Target: a bulk modulus of 121 GPa, within 4 GPa, for one of 11 crystals that contain zinc. Calculations are done one at a time with MACE-MPA-0 in MACE 0.3.16. From previous calculations, the volume per atom of each candidate is listed below.

```
candidate           volume per atom (Å³)
ZnCuRh4O8 (F-43m)                   11.5
ZnHgS2 (P-6m2)                      23.5
ZnCd2HgSe4 (Pm)                     28.7
ZnIn2O4 (spinel)                    13.2
Mg2Zn3CdO6 (P31m)                   13.0
Zn3Al2SnO8 (Cm)                     11.1
Mg2Zn3O5 (Imm2)                     12.3
Mg2Zn2CdS5 (Imm2)                   22.5
ZnCuO2 (Cm)                         12.1
Zn3N2 (I4/mmm)                      12.0
Zn4Cd2Te2SeS3 (Cm)                  25.8
```

Earlier results for crystals that contain zinc show that those with a larger volume per atom mostly have a lower bulk modulus. This guides the choice.

Starting with Mg2Zn2CdS5, the bulk modulus comes out at 60 GPa.

To bring the value up, Mg2Zn3CdO6 is chosen (volume per atom 13.0 Å³, smaller). Result: 112 GPa.

Drawing a straight line through the two latest points gives a volume per atom of roughly 11.4 Å³. ZnCuRh4O8, with 11.5 Å³, is nearest and yields 158 GPa.

The last two results, joined by a straight line, point to a volume per atom of about 12.7 Å³. Taking Mg2Zn3O5, at 12.3 Å³, gives 123 GPa.

That matches. Search done after four runs.